Task: find the pressure at which the lattice parameter a of MgZnBrN (R3m) reaches 3.327 Å, within 0.001 Å. Calculations use r2SCAN+D3(BJ) in VASP. Runs can only be made at the following settings: 0, 0.5, 1 and 1.5 GPa.

At 0 GPa, the first calculation yields 3.342 Å. The result so far is too high, and pressure usually shortens the lattice parameters. On that basis the search continues with 1 GPa, which returns 3.332 Å. The last two runs, joined by a straight line, point to roughly 1.50 GPa. Run at 1.5 GPa: 3.327 Å. This agrees with the target within tolerance, which ends the search.